### Selecting among point defects in crystals that contain oxygen by defect formation energy

Which of 10 point defects in crystals that contain oxygen has a defect formation energy of -3.03 eV, within 0.50 eV? To answer this, the defect formation energy is calculated with MACE-MPA-0+D3(BJ) in MACE 0.3.16 for one candidate after another.

For each candidate, the outward shift of the neighbours has been calculated before. These values are collected in the table below.

\begin{tabular}{lrrr}
\hline
candidate & crystal structure & defect & mean outward shift of neighbours (Å) \\
\hline
NaScO2 & R-3m & Sc vacancy, cell of 27 atoms & 0.233 \\
Sr3Ti2O7 & I4/mmm & Ti vacancy, cell of 23 atoms & 0.059 \\
ScNbGe2O8 & I-4 & O vacancy (site 1 of 2), cell of 23 atoms & -0.233 \\
AlGa3O6 & R3 & Ga vacancy (site 2 of 3), cell of 39 atoms & 0.102 \\
AlGaO3 & R-3 & Al-on-Ga antisite, cell of 40 atoms & -0.054 \\
BaCa2PbO & P4/mmm & Ba vacancy, cell of 29 atoms & 0.039 \\
Hf3GeO8 & C2 & O vacancy (site 4 of 4), cell of 23 atoms & -0.321 \\
Zn2CdO3 & P3m1 & O vacancy (site 1 of 6), cell of 35 atoms & -0.266 \\
ScBiTeO2 & Fmm2 & Sc vacancy, −2\% biaxial strain in the (110) plane, cell of 24 atoms & 0.123 \\
Sr2HfO4 & P4\_2/ncm & O vacancy (site 3 of 3), cell of 27 atoms & -0.017 \\
\hline
\end{tabular}

Since earlier results for point defects in crystals that contain oxygen mostly pair a larger outward shift of the neighbours with a higher defect formation energy, the outward shift of the neighbours of each candidate serves as a guide to its defect formation energy.

We start with the Ba vacancy in BaCa2PbO, which gives 2.02 eV.

This is too high, so the next candidate has a smaller outward shift of the neighbours: the Al-on-Ga antisite in AlGaO3, whose outward shift of the neighbours is -0.054 Å. It gives -2.83 eV.

This crystal meets the requirement, and the search ends here.